**Crystals of space group P3m1 screened for electronic permittivity**

We calculate the electronic permittivity of 14 crystals of space group P3m1 one after the other with r2SCAN in the unnamed code, until a value lies within 0.20 of 4.85. The candidates and their band gaps, as obtained in earlier calculations, are as follows.

| candidate | band gap (eV) |
|---|---|
| MgCdTe2 | 1.8 |
| Si5SnC6 | 1.1 |
| MgCdS2 | 2.5 |
| LiCuIBr | 2.2 |
| YAlGaN3 | 1.4 |
| YGa2N3 | 1.7 |
| AlGa2As2P | 1.6 |
| MgS | 4.1 |
| MgCdSe2 | 1.9 |
| ZnS | 2.7 |
| AgGaS2 | 1.2 |
| Rb2KTaNb2O9 | 2.8 |
| YGa2BN4 | 2.1 |
| Al2InN3 | 1.6 |

Among crystals of space group P3m1, a larger band gap has mostly gone with a lower electronic permittivity in earlier results, and the search uses this as a guide.

Candidate 1, AlGa2As2P, yields 9.74. Since the value is above the target, the next candidate has a larger band gap: MgS at 4.1 eV, giving 3.76. Too low. Next is Rb2KTaNb2O9, whose band gap is smaller at 2.8 eV. Result: 4.80. This is the crystal the search was looking for.